This search determines the biaxial strain in the (001) plane that brings the mean nearest-neighbour distance of VGa (Cmcm) to 2.5451 Å, within 0.0020 Å. Calculations use HSE06 and are performed in the unnamed plane-wave code. Runs are available only at the following settings: -1.5, -0.75, 0, +0.75 and +1.5 %.

Starting at 0 %, the result is 2.5395 Å. As stretching a crystal usually moves its atoms apart, a value that is too low indicates on which side to continue. The next run uses +0.75 % and yields 2.5462 Å.

This is within the tolerance, and the search ends. An interpolated estimate for reaching exactly 2.5451 Å is +0.627 %.